**Choosing among sheets that contain gallium to match a set band gap**

Using LDA in VASP, we look through 9 sheets that contain gallium one by one for a band gap of 1.75 eV, within 0.04 eV. Earlier calculations give the following mean nearest-neighbour distances for the candidates.

```
candidate             form  mean nearest-neighbour distance (Å)
GaP           single layer                               2.2222
Ga4TeSeS2     single layer                               2.4018
Ga8TeSe3S4    single layer                               2.3871
Ga2TeSe       single layer                               2.4715
GaN           single layer                               1.8231
GaS               3 layers                               2.3098
GaTe              2 layers                               2.5206
Ga2TeS        single layer                               2.4386
Al2Ga2TeSeS2  single layer                               2.3923
```

Among sheets that contain gallium, a larger mean nearest-neighbour distance has mostly gone with a smaller band gap in earlier results. We use this to choose the next candidate.

A first calculation, for GaN, yields a band gap of 2.44 eV. Too high, then, so we look for a larger mean nearest-neighbour distance and pick GaS (2.3098 Å). The result is 1.75 eV. This is the crystal in question, found after two runs.